Finding the pressure at which Sc2Al3B3N8 (Pm) has the wanted volume per atom

We want to find the pressure at which the volume per atom of Sc2Al3B3N8 (Pm) comes to 9.34 Å³, to within 0.02 Å³, using r2SCAN calculations in VASP. The setup allows runs at 0, 2, 4 and 8 GPa only, and nothing in between.

The first run, at 0 GPa, gives 9.50 Å³. Our current value was too high. Physics helps here: pressure lowers the volume per atom. That fixes the side of the next setting, 4 GPa, and the run there gave 9.33 Å³. This lies close enough to the target value of 9.34 Å³, so no further runs are needed. Interpolated between the calculated points, the value 9.34 Å³ is reached at roughly 3.76 GPa.